Which of 12 crystals that contain molybdenum reaches a formation energy of -1.120 eV/atom, within 0.050 eV/atom? To answer this, I computed the formation energy of one candidate at a time with r2SCAN in the unnamed code. I list below the mean atomic mass of each candidate, which is known in advance.

| candidate | structure | mean atomic mass (u) |
|---|---|---|
| ZrTiMo2N4 | P4mm | 48.38 |
| RhMo3 | Pm-3n | 97.69 |
| Nb4MoCN4 | P3m1 | 53.56 |
| AlWMo2 | P4_2/mmc | 100.68 |
| MoTe3O12 | P4/m | 41.92 |
| NbMoAs4 | P2/c | 81.42 |
| ReMoO6 | P2/m | 47.27 |
| Nb2RuMo | P4/mmm | 95.71 |
| VMoSiC | P3m1 | 46.75 |
| Mo2SbP | P-6m2 | 86.16 |
| MoAs2 | C2/m | 81.93 |
| AgIrWMo | Pmm2 | 144.97 |

The choice of candidates was guided by earlier results for crystals that contain molybdenum, in which a higher mean atomic mass was mostly accompanied by a higher formation energy.

The search opened with MoAs2, which yielded -0.277 eV/atom. With the result too high, I selected MoTe3O12, which has a lower mean atomic mass of 41.92 u. It yielded -1.126 eV/atom. The crystal thus meets the criterion, and the search was complete after two runs.